The question is at which biaxial strain in the (110) plane the volume per atom of Cu2ZnSnSe4 (I-4) reaches 23.240 Å³, to within 0.030 Å³. We answer it by calculation with PET-OMat-S+D3(BJ) in UPET. We should keep in mind that runs can only be made at the following settings: 0, +0.75, +1.5 and +2.25 %.

Starting at +2.25 %, we find 23.459 Å³.

The value so far is too high. Since stretching a crystal usually gives it more volume, the next setting should lie on the side this indicates, and so we take +0.75 %, which gives 23.058 Å³.

A linear estimate from the last two runs puts the target at roughly +1.43 %. The nearest setting is +1.5 %, which gives 23.255 Å³.

This result is within the tolerance, so the search is finished.